For SiGe2SnO8 (P2/m), the shear strain between [001] and [010] is sought at which the mean nearest-neighbour distance equals 1.8591 Å within a tolerance of 0.0006 Å. The calculations are done with PET-MAD-S 1.6 in UPET. The settings for which runs can be made are limited to 0, +1.12, +2.25 and +3.38 %. Values between or beyond these cannot be calculated.

The first run, at +1.12 %, gives 1.8574 Å. This value is too low. Since a single run does not show in which direction to move, a second run is made at +2.25 %. It gives 1.8542 Å. The straight line through the two most recent results meets the target at roughly +0.5 %. At 0 %, the nearest setting available, the result is 1.8605 Å. The search ends without a setting that reaches 1.8591 Å within the tolerance. Between the neighbouring settings 0 % and +1.12 % the target is crossed, but neither result is close enough. Of the two, 0 % comes closest with 1.8605 Å. Interpolating linearly gives about +0.5 %.

For reference, all runs are collected in the following table in the sequence in which they were made.

```
strain (%)  mean nearest-neighbour distance (Å)
1.12                                     1.8574
2.25                                     1.8542
0                                        1.8605
```